Calculations with PBEsol in Quantum ESPRESSO were used to locate the biaxial strain in the (001) plane at which the elastic constant C11 of SiGe3 (P-4m2) came to 132.87 GPa, within 3.00 GPa. Only the settings -3, -1.5, 0, +1.5 and +3 % were available for the calculations.

We started at -3 % and obtained 170.67 GPa. With the first result too high at an end of the available range, all remaining candidates lay on a single side. 0 % was tried next and gave 153.82 GPa. A straight line through the last two runs reached the target at about +3.7 %. The nearest available setting, +3 %, gave 127.89 GPa. Since the target fell between the values obtained at 0 % and +3 %, an intermediate run at +1.5 % followed and yielded 141.83 GPa. Between +1.5 % and +3 %, two adjacent settings, the result crossed the target of 132.87 GPa without either value falling within the tolerance. The nearest result, 127.89 GPa, was obtained with +3 %. By linear interpolation, the target corresponded to about +2.5 %.